For W2MoSi6 (C222), the biaxial strain in the (001) plane is varied until the in-plane stress comes within 0.400 GPa of 4.046 GPa, with each setting calculated in GPAW at the PBE level. No setting other than -1, -0.5, +0.5 and +1 % can be used in a run.

The initial setting is +0.5 %, for which the calculation gives 1.963 GPa. Because more stretching needs more tensile stress and the current value is too low, +1 % is chosen for the next run. It yields 3.816 GPa. The search therefore ends, the target of 4.046 GPa having been reached within the tolerance after two runs.